We look for the number of layers at which MoSe2 (P6_3/mmc) has an electron affinity of 4.06 eV, within 0.01 eV. The runs use WC in PySCF. The structures used here are those relaxed with rVV10. Admissible settings: 1, 2, 3 and 4 layers. No intermediate values can be computed.

First run: 2 layers, result 3.98 eV. The value is too low, and the direction is not yet known. A second run at 4 layers gives 4.10 eV.

Since the target falls between the values at 2 layers and 4 layers, the run at 3 layers comes next. The result is 4.06 eV. This meets the target 4.06 eV within the tolerance. The search ends, having taken three runs.